Task: set the biaxial strain in the (0001) plane so that the density of MgZn3O4 (P3m1) is 4.954 g/cm³, within 0.005 g/cm³. Method: r2SCAN. Program: VASP 6.6.1. Runs are possible only at -1, -0.5, 0, +0.5 and +1 %.

Run 1 is at 0 %. It gives 4.978 g/cm³.

Result so far: too high. From physics, stretching a crystal usually lowers its density. The search therefore continues with +1 %, which gives 4.932 g/cm³.

Drawing a straight line through the last two results points to about +0.52 %. The next run is at +0.5 %, the nearest possible. It gives 4.953 g/cm³.

The result is close enough to the target. No further run is needed.

Below is the full list of runs, in the order they were carried out.

```
strain (%)  density (g/cm³)
0                     4.978
1                     4.932
0.5                   4.953
```